# Solving for biaxial strain in the (001) plane at a prescribed volume per atom of Ti8CN3 (C222)

Question: at which biaxial strain in the (001) plane does the volume per atom of Ti8CN3 (C222) reach 12.63 Å³, within 0.03 Å³? Answered by calculations with LDA in SIESTA. Given: calculations can be carried out at 0, +1.2, +2.4 and +3.6 % and at no intermediate or further setting.

First run, at 0 %: 12.28 Å³. The value is too low. Given that stretching a crystal usually gives it more volume, the appropriate next setting is +1.2 %. The run with +1.2 % gives 12.46 Å³.

A straight line through the last two runs reaches the target at about +2.3 %. The nearest available setting is +2.4 %, which gives 12.64 Å³. That meets the target of 12.63 Å³ within the tolerance, so no further run is needed.